## Searching among crystals with the wurtzite structure for a target formation energy

Calculations with PBE in VASP 6.6.1 are used, one candidate at a time, to find which of 12 crystals with the wurtzite structure has a formation energy of 0.488 eV/atom to within 0.050 eV/atom. From earlier calculations, the mean nearest-neighbour distance is available for every candidate. These values appear in the table that follows.

<table>
<tr><th>candidate</th><th>mean nearest-neighbour distance (Å)</th></tr>
<tr><td>InSi</td><td>2.5944</td></tr>
<tr><td>SiSn</td><td>2.6229</td></tr>
<tr><td>CdSe</td><td>2.6847</td></tr>
<tr><td>SiGe</td><td>2.4184</td></tr>
<tr><td>GeSn</td><td>2.6861</td></tr>
<tr><td>PdSe</td><td>2.4641</td></tr>
<tr><td>NbN</td><td>1.9822</td></tr>
<tr><td>CuSe</td><td>2.3789</td></tr>
<tr><td>RhGe</td><td>2.3815</td></tr>
<tr><td>WP</td><td>2.3995</td></tr>
<tr><td>HfN</td><td>2.1211</td></tr>
<tr><td>SiPb</td><td>2.7140</td></tr>
</table>

The choice of the next candidate draws on earlier results for crystals with the wurtzite structure: there, a larger mean nearest-neighbour distance mostly accompanies a higher formation energy.

1. Starting with SiGe, the calculation gives 0.038 eV/atom.
2. To bring the value up, the next candidate is SiSn, whose mean nearest-neighbour distance is larger at 2.6229 Å. The result is 0.161 eV/atom.
3. Since the value is too low, a crystal with a larger mean nearest-neighbour distance is chosen next. This is SiPb, with 2.7140 Å, and it gives 0.466 eV/atom.

Here the tolerance is met, and this crystal is the one that was looked for.